Which strain along the line at right angles to a shortest lattice vector under uniaxial stress gives WMoS4 (single layer) a minimum direct gap of 1.67 eV, within 0.01 eV? Calculations with PBE in ABINIT will tell us. Here the choice is fixed in advance: a run is possible at -1.5, -0.75, 0, +0.75 and +1.5 % and at no other setting.

First we try 0 %, which gives 1.70 eV. Too high, then. With a single point there's no telling which direction helps, so we try +0.75 % and get 1.67 eV. That is within the tolerance, so we stop.